At which biaxial strain in the (0001) plane does the density of MgZn (WC type) reach 4.344 g/cm³, within 0.010 g/cm³? Calculations with LDA in VASP 6.6.1 answer this. Calculations can be done at -0.75, 0, +0.75 and +1.5 % and at no other setting.

The first run, at 0 %, gives 4.362 g/cm³.

It is known that stretching a crystal usually lowers its density. With the current value too high, the search continues at +0.75 %, which yields 4.312 g/cm³.

The search ends without a setting within the tolerance. Between 0 % and +0.75 %, which are adjacent, the result crosses 4.344 g/cm³, and 0 % comes closest with 4.362 g/cm³. Interpolating linearly between them gives roughly +0.27 %.